At what biaxial strain in the (001) plane does the density of La2CoO4 (I4/mmm) reach 7.494 g/cm³, within 0.010 g/cm³? This is determined by calculations with PBEsol in VASP 6.6.1. Runs may be made at -1, 0, +1 and +2 %. No other settings are possible.

The initial run at +1 % gives a value of 7.320 g/cm³. It is known that stretching a crystal usually lowers its density. With the current value too low, this points to -1 % as the next setting, which gives 7.493 g/cm³. Since this is within the tolerance, the search is closed, having taken two runs in total.